The task is to find the biaxial strain in the (100) plane that puts the mean nearest-neighbour distance of RbSn2PCl6 (P4/mmm) at 2.8690 Å, with a tolerance of 0.0040 Å. We calculate with PBEsol, using Quantum ESPRESSO 7.5. The available settings are -2.4, -1.2, 0, +1.2 and +2.4 %. There are no runs at any other setting.

We start at -1.2 %. That gives 2.8489 Å. The value so far is too low. Since stretching a crystal usually moves its atoms apart, the next setting to try is 0 %, on the side that this points to. It gives 2.8700 Å. Inside the tolerance. The search finishes after two runs. If we interpolate between runs, the value 2.8690 Å falls at about -0.06 %.